## Tuning the volume per atom of Ba2SmCu3O7 (Pmmm) by biaxial strain in the (001) plane

The aim was to find the biaxial strain in the (001) plane at which Ba2SmCu3O7 (Pmmm) attained a volume per atom of 12.90 Å³ within 0.03 Å³. Calculations were performed with PBEsol in the unnamed plane-wave code. Only the settings -1.2, 0, +1.2 and +2.4 % were available for the calculations.

At 0 %, the initial run resulted in 13.07 Å³.

Because stretching a crystal usually gives it more volume and the last result was too high, the search proceeded to -1.2 %. This run gave 12.89 Å³.

The target of 12.90 Å³ was thus met within the tolerance, and no further runs were made.

Exactly 12.90 Å³ would be reached at about -1.13 %, as estimated by interpolation between the runs.